The mean nearest-neighbour distance of ScInCu2O4 (P-31m) as a function of strain along [0001] under uniaxial stress, with a search for a target value

I look for the strain along [0001] under uniaxial stress at which the mean nearest-neighbour distance of ScInCu2O4 (P-31m) comes to 1.9020 Å, within 0.0020 Å, using CHGNet 0.3.0+D3(BJ) in the chgnet package. I can give results for -1.5, 0, +1.5 and +3 % only, since these are the settings at which runs are possible.

The first run, at 0 %, gives 1.9132 Å.

Because stretching a crystal usually moves its atoms apart and the current value is too high, the next setting to try is -1.5 %. It gives 1.9028 Å.

That is close enough to the target of 1.9020 Å, and the search ends here.